### Screening of crystals of space group P6_3/mmc for a target maximum zone-centre phonon frequency without LO shift

Of 11 crystals of space group P6_3/mmc, one is sought whose maximum zone-centre phonon frequency without LO shift comes to 573.6 cm⁻¹, within 30.0 cm⁻¹. Each candidate is calculated in turn with PBEsol in VASP. Each candidate's volume per atom, as found in earlier calculations, appears in the table below.

```
candidate  volume per atom (Å³)
WN                         10.0
NaBeAs                     18.5
Mn3Si                      10.9
K3P                        34.3
MnRuGe                     13.2
Cs3AgS                     51.6
KMgBO3                     11.0
Li2Sn                      18.2
YInCd2O5                   15.1
KBr                        43.7
SrHCl                      19.3
```

Earlier results for crystals of space group P6_3/mmc show that those with a larger volume per atom mostly have a lower maximum zone-centre phonon frequency without LO shift. This guides the choice among the candidates. Starting with Li2Sn, the result is 362.1 cm⁻¹. To raise the result, a crystal with a smaller volume per atom is taken: WN (10.0 Å³). Its result is 610.3 cm⁻¹. The last two results, joined by a straight line, call for a volume per atom near 11.2 Å³. Among those left, KMgBO3 (11.0 Å³) is closest. It gives 1183.5 cm⁻¹. For KMgBO3, the result moved the wrong way. The volume per atom is therefore not the only guide. Since the value lies above the target, YInCd2O5 is chosen next for its larger volume per atom of 15.1 Å³. It yields 555.7 cm⁻¹. This crystal meets the target of 573.6 cm⁻¹ within the tolerance and is the one that was looked for.